Searching crystals that contain magnesium for a given formation energy

Here's the question. We have 10 crystals that contain magnesium. Which one has a formation energy of -1.7630 eV/atom, within 0.0400 eV/atom? We calculate the formation energy with PBE in Quantum ESPRESSO, one candidate at a time. Earlier calculations gave the volume per atom for every candidate. The table lists them.

```
candidate,structure,volume per atom (Å³)
Mg2SiO4,P6_3mc,10.99
LiMg6GaO8,P4/mmm,9.54
LaMg3,Fm-3m,26.48
Mg2GeSn2O8,C2/m,12.20
Mg3ZnO4,Pm-3m,9.77
Mg2GeSnO4,Pm,15.60
MgMoPb2O6,Fm-3m,12.94
CaMgTeSe,R3m,26.47
Mg3ZnO4,P2_1/m,9.73
Mg3PbF8,Cmmm,12.25
```

We look at earlier results for crystals that contain magnesium. Those with a larger volume per atom mostly show a higher formation energy. So we choose with that in mind. Start with Mg3ZnO4 (P2_1/m). It comes out at -2.3276 eV/atom. That's below the target. We go for a larger volume per atom: Mg2GeSnO4, with 15.60 Å³. Result: -1.7477 eV/atom. Good. This is the crystal we wanted.